**Crystals that contain zirconium: screening by formation energy**

Calculations with PBEsol in SIESTA are made, one candidate after another, to find which of 13 crystals that contain zirconium reaches a formation energy of -1.02 eV/atom within 0.10 eV/atom. The mean atomic mass is already known for each candidate and is listed below:

| candidate | structure | mean atomic mass (u) |
|---|---|---|
| ZrHf2C3 | Immm | 81 |
| NaLaZr2O6 | P4/mmm | 44 |
| ZrSnTe4 | Cmmm | 120 |
| ZrSi2GeO8 | P3m1 | 29 |
| ZrWN2 | P-6 | 76 |
| ZrSi3O8 | P3m1 | 25 |
| ZrZnCu2Se3S | P1 | 69 |
| ZrMoO5 | I4mm | 38 |
| Zr2Au | I4/mmm | 126 |
| ZrTiN2 | P4/mmm | 42 |
| NaLaZr2O6 | Pmm2 | 44 |
| Zr2Hf2TiN5 | Immm | 66 |
| Zr7NbN8 | C2/m | 53 |

Among crystals that contain zirconium, a higher mean atomic mass has generally gone together with a higher formation energy in earlier results, and the search makes use of this.

For NaLaZr2O6 (P4/mmm), the first candidate, the calculation yields -3.39 eV/atom. The value lies below the target. The search therefore turns to ZrSnTe4, whose mean atomic mass of 120 u is higher, and obtains -0.29 eV/atom. This is too high, so a crystal with a lower mean atomic mass is taken next: ZrHf2C3, whose mean atomic mass is 81 u. It gives -1.04 eV/atom. The search thus ends with this crystal, whose value matches the target of -1.02 eV/atom within the tolerance.